Searching among crystals that contain niobium for a wanted formation energy

The task is to find, among 9 crystals that contain niobium, a crystal with a formation energy of −0.459 eV/atom, give or take 0.100 eV/atom. Calculations with r2SCAN, carried out in VASP, are made for one candidate after another.

The mean nearest-neighbour distance of every candidate is already known from earlier calculations, as the following table shows.

```
candidate          mean nearest-neighbour distance (Å)
NbSi2 (I4/mmm)                                    2.69
TaNbS5 (Pm)                                       2.38
NbCd (Pmma)                                       2.81
TiNbSe4 (Pmn2_1)                                  2.53
Rb2TaNbO6 (Pmm2)                                  2.10
ZrTiNb2Si4 (Pmm2)                                 2.61
NbW (Cmme)                                        2.75
Hf2Nb2CN3 (P4mm)                                  2.18
NbSiO4 (P2)                                       1.69
```

Since earlier results for crystals that contain niobium show that a larger mean nearest-neighbour distance mostly goes with a higher formation energy, the mean nearest-neighbour distance of each candidate serves as a guide in choosing which one to try. Taking NbCd first, we obtain 0.196 eV/atom. Since the value lies above the target, we turn to a crystal with a smaller mean nearest-neighbour distance, namely ZrTiNb2Si4 with 2.61 Å, and obtain −0.443 eV/atom. Because this result meets the target of −0.459 eV/atom within the tolerance, this crystal is the one the search was after.